Using LDA in SIESTA 5.4.2, I searched for the pressure at which Ru (hcp) has a density of 12.922 g/cm³, with a tolerance of 0.020 g/cm³. Only a fixed set of settings was available for the calculations, namely 0, 2.5, 5, 7.5 and 10 GPa, so the answer has to be one of these.

Starting at 7.5 GPa gives a value of 13.008 g/cm³.

It is known that pressure raises the density. As the result up to this point was too high, this pointed towards 5 GPa, which gave 12.928 g/cm³. As this falls within the tolerance, no further runs were needed.